### Finding the pressure that gives AlGaO3 (R-3) a chosen mean nearest-neighbour distance

At which pressure does the mean nearest-neighbour distance of AlGaO3 (R-3) reach 1.8856 Å, to within 0.0007 Å? Calculations with PET-OMat-S in UPET are used to find out. Only the settings 0, 1.5, 3 and 4.5 GPa are available for calculation.

We begin at 0 GPa, which gives 1.8989 Å. As things stand the result is too high. We know that pressure usually brings the atoms closer together, and this points towards 3 GPa. That setting gives 1.8900 Å.

From the last two runs, a linear estimate places the target near 4.5 GPa. The run at 4.5 GPa, the nearest available, yields 1.8857 Å. This is within the tolerance of the target, and the search is complete.